**Matching a wanted work function among films that contain gallium**

Which of 15 films that contain gallium has a work function of 3.72 eV, within 0.05 eV? We calculate the work function for one candidate at a time, with PBE in the unnamed plane-wave code.

Earlier calculations supply one number per candidate: its mean nearest-neighbour distance. The table gives these numbers.

| candidate | crystal structure | film | mean nearest-neighbour distance (Å) |
|---|---|---|---|
| Ga2SbN(110) | – | 9 Å, N at the surface | 2.195 |
| Mn2AlGa(110) | Pmmm | 13.0 Å | 2.619 |
| ZrGa3(100) | I4/mmm | 4.0 Å | 2.619 |
| GaCoAgO3(100) | Pmn2_1 | 8.0 Å | 1.969 |
| GaInN2(010) | R-3m | 9.5 Å | 2.042 |
| Ga2CO(11-20) | P3m1 | 10.0 Å | 1.946 |
| GaIn4Bi3As2(100) | I-4m2 | 9.2 Å | 2.762 |
| Ga3AlN4(010) | C2/m | 4.5 Å | 2.043 |
| SrAl2GaSi(11-20) | P-3m1 | 4.2 Å | 2.663 |
| Li4GaNi5(110) | P4/m | 8.8 Å | 2.444 |
| Sc3GaIn2N6(100) | C2/m | 14.5 Å | 2.155 |
| CaGa2(11-20) | P6_3/mmc | 9.0 Å | 2.791 |
| AlGa2P2N(010) | – | 12 Å, N at the surface | 2.152 |
| Ti2AlGa(110) | Pmmm | 6.9 Å | 2.763 |
| Ga3InPt2(001) | – | 8 Å, In at the surface | 2.618 |

Among films that contain gallium, a larger mean nearest-neighbour distance mostly goes with a smaller work function, according to earlier results. The search uses this to pick the next candidate.

For Ga2CO(11-20), the first candidate, the work function is 4.94 eV. Too high. GaIn4Bi3As2(100) has a larger mean nearest-neighbour distance, namely 2.762 Å, so it comes next. It gives 4.10 eV. That is too high. So the next crystal should have a larger mean nearest-neighbour distance. We pick CaGa2(11-20), with 2.791 Å. It gives 3.77 eV. The result is within the tolerance of the target value. This crystal is the answer.